The biaxial strain in the (001) plane is varied until the density of AlSb (zinc blende) lies within 0.010 g/cm³ of 4.071 g/cm³. The density is obtained with r2SCAN in GPAW 26.7.0. Only the settings -1.5, 0, +1.5 and +3 % are available for calculation.

A first calculation at −1.5 % gives 4.266 g/cm³. The search has so far given a value that is too high. We used the fact that stretching a crystal usually lowers its density to choose the next setting. That setting is +1.5 %. The result is 4.133 g/cm³.

A linear estimate from the last two runs places the target near +2.9 %. The run at +3 %, the nearest available setting, gives 4.074 g/cm³. This result matches the target of 4.071 g/cm³ within the tolerance. The search ends here, after three runs.